This report tracks a search among 9 point defects in crystals that contain titanium for a maximum gap near the Fermi level of 2.55 eV within 0.07 eV, using PBE in Quantum ESPRESSO, one candidate per run. Earlier calculations give the following change in volume per atom for the candidates:

| candidate | crystal structure | defect | change in volume (%) |
|---|---|---|---|
| TiSiO4 | Cmmm | 12.5% F | 2.2 |
| Sr3Ti2O7 | I4/mmm | 14.3% N | 1.4 |
| HfTiSn2S8 | C2/m | Sb-doped, cell of 24 atoms | 8.3 |
| BaTiO3 | R3m | Cs-doped, −1.6% biaxial strain in the (0001) plane, cell of 35 atoms | 0.6 |
| HfTiO4 | Cm | 4.17% N | 0.7 |
| Sr2HfTiO6 | I4/m | P-doped, cell of 40 atoms | 4.4 |
| TiPtSi | half-Heusler | Au-doped, cell of 24 atoms | 0.8 |
| ZrHf2TiO8 | I-42m | Sc-doped, cell of 48 atoms | 0.0 |
| ZrTiO4 | Pmn2_1 | V-doped, cell of 24 atoms | -0.7 |

Among point defects in crystals that contain titanium, a larger change in volume per atom has mostly gone with a smaller maximum gap near the Fermi level in earlier results, and the choice follows this. Sb-doped HfTiSn2S8 comes first and gives 0.42 eV. The value falls short, so we choose a smaller change in volume per atom. Sr3Ti2O7 with 14.3% N, with 1.4 %, gives 0.88 eV. This is too low, so next is a crystal with a smaller change in volume per atom: Sc-doped ZrHf2TiO8, with 0.0 %. It gives 3.34 eV. A straight line through the last two results puts the target at a change in volume per atom of about 0.4 %. Of the remaining candidates, Cs-doped BaTiO3 comes nearest (0.6 %) and gives 2.59 eV. This is the crystal that was looked for, and the search ends.